The task is to find, among 11 crystals with the rock-salt structure that contain nitrogen, a crystal whose shear modulus is 174 GPa within 4 GPa. I run PET-MAD-S 1.6 in UPET 0.3.1 for one candidate after another. For each candidate, the formation energy is known from earlier work, and I collect the values in the following table.

| candidate | formation energy (eV/atom) |
|---|---|
| YN | -2.010 |
| HfN | -1.907 |
| VN | -1.177 |
| LuN | -2.143 |
| TiN | -1.993 |
| TaN | -0.980 |
| AlN | -1.490 |
| LaN | -1.652 |
| ScN | -2.234 |
| InN | 0.035 |
| ZrN | -1.978 |

In earlier results for crystals with the rock-salt structure that contain nitrogen, the formation energy and the shear modulus mostly move in opposite directions: a higher formation energy usually means a lower shear modulus. I let this guide the search. The first candidate is ZrN, and its shear modulus comes out as 132 GPa. The result is below the target. I therefore choose ScN, with a lower formation energy of -2.234 eV/atom, and get 172 GPa. With this result I have found the crystal I was looking for.